The aim is to find the biaxial strain in the (001) plane at which InBi (P4/nmm) has a volume per atom of 31.276 Å³, to within 0.020 Å³. Runs are made with PBE in GPAW. Only the following settings can be run: 0, +0.5, +1 and +1.5 %.

At 0 % the result is 30.967 Å³. Current value: too low. Because stretching a crystal usually gives it more volume, the search moves toward +0.5 %. Result: 31.064 Å³. Drawing a straight line through the last two points puts the target near +1.59 %. We run at +1.5 %, the closest setting, and get 31.271 Å³. This is within the tolerance, so the search stops here.